## Selecting from crystals that contain arsenic by minimum direct gap

Candidates from 16 crystals that contain arsenic are calculated one by one with HSE03 in VASP 6.6.1 until one has a minimum direct gap of 1.21 eV within 0.10 eV. The calculations use structures previously relaxed with PBE. Each candidate's mean atomic mass, already known, is listed in the table.

| candidate | structure | mean atomic mass (u) |
|---|---|---|
| GaAs | zinc blende | 72.3 |
| AlGaInAs3 | P3m1 | 72.7 |
| Ga2InAs2P | P3m1 | 72.5 |
| Ga10SbAsP8 | Pm | 57.1 |
| K6BiAs | P4/mmm | 64.8 |
| Al2AsP | P3m1 | 40.0 |
| GaAs | wurtzite | 72.3 |
| Al3SbAs2 | P3m1 | 58.8 |
| MgSiAs2 | Pna2_1 | 50.6 |
| PtAs2 | Pa-3 | 115.0 |
| Al3Sb2As | P3m1 | 66.6 |
| In4As3P | Cm | 89.4 |
| Zn2As2O7 | C2/m | 35.7 |
| Li6BiAs | P4/mmm | 40.7 |
| Mg2As2O7 | C2/m | 28.2 |
| AlAs | wurtzite | 51.0 |

Previous results for crystals that contain arsenic link a higher mean atomic mass mostly to a smaller minimum direct gap, and the choice is based on this. We start with Ga2InAs2P, whose minimum direct gap comes out as 0.39 eV. This is too low, so a crystal with a lower mean atomic mass follows: Al3SbAs2 (58.8 u), which gives 1.20 eV. It is thus the crystal sought, identified after two runs.